Calculations with r2SCAN, performed in VASP, are used to determine the share of Ni replaced by Pt at which Al3Ni2Ru (Cmmm) attains a lattice parameter b of 3.11 Å, to within 0.01 Å. The set of settings at which calculations were possible is limited to 0, 25, 50, 75 and 100 %.

The search begins at 25 %, where the value obtained is 3.06 Å. This value is too low. Since a single run does not indicate in which direction to proceed, a second calculation is made at 0 %, which yields 3.02 Å. A straight line through the last two results reaches the target at about 56 %. The nearest available setting is 50 %, which gives 3.11 Å. With this result inside the tolerance, the search is complete after three runs.